### Finding the pressure at which HfVSiC (R3m) reaches a target maximum atomic spin moment

Question: what pressure gives HfVSiC (R3m) a maximum atomic spin moment of 0.667 μB, within 0.010 μB? The runs below use LAK as implemented in VASP. All calculations start from structures relaxed with PBEsol. Available settings: 0, 5, 10 and 20 GPa. Calculations at other settings are not possible.

Run one, at 0 GPa: 0.810 μB.

My first run used the setting at one end of the range, and its result came out too high. That leaves only settings on one side, so I ran 10 GPa next, which gives 0.674 μB.

That is within the tolerance, so the search ends here.